### Setting the volume per atom of BN (zinc blende) through the biaxial strain in the (111) plane

At which biaxial strain in the (111) plane does the volume per atom of BN (zinc blende) reach 5.98 Å³, within 0.02 Å³? Answered by PBEsol calculations in VASP. Choice of setting is restricted to -2, -1, 0, +1 and +2 %.

Beginning at 0 %: 5.87 Å³.

Because stretching a crystal usually gives it more volume and the current value is too low, +2 % is tried next. It gives 6.09 Å³.

The last two points, joined by a straight line, give about +1.0 %. Closest available is +1 %, giving 5.98 Å³.

This lies within tolerance. No further runs are needed.